# Finding the biaxial strain in the (0001) plane that gives Sn3TeSe2 (P-3m1) the wanted density

Here the target is a density of 6.08 g/cm³ for Sn3TeSe2 (P-3m1), within 0.01 g/cm³, and the quantity we vary is the biaxial strain in the (0001) plane. Calculations are done with SevenNet-0 in SevenNet. Keep in mind that calculations are available only at -0.75, 0, +0.75 and +1.5 %, so the answer has to be one of these settings.

We start at +0.75 % and obtain 6.02 g/cm³.

So far the result is too low. Recall that stretching a crystal usually lowers its density. Following that, we try 0 % next and obtain 6.05 g/cm³.

The linear estimate through the last two runs is about -0.75 %. At -0.75 %, the nearest setting available, the result is 6.08 g/cm³.

That is within the tolerance, which ends the search after three runs.

Below, the runs described above are listed in the order in which they were carried out.

| strain (%) | density (g/cm³) |
|---|---|
| 0.75 | 6.02 |
| 0 | 6.05 |
| -0.75 | 6.08 |